At what strain along [001] under uniaxial stress does the band gap of SnH5CI3N2 (Amm2) reach 1.00 eV, within 0.01 eV? Calculations with r2SCAN in VASP 6.6.1 were used to find out. Bear in mind that we can only look at -2.4, -1.2, 0, +1.2 and +2.4 %, since those are the settings for which runs can be done here.

At 0 %, the starting point, the result is 0.93 eV. That is too low, and one run alone does not show which way to move, so a second run was made at +1.2 %. It gives 1.00 eV. That is close enough to the target of 1.00 eV, and the search ends.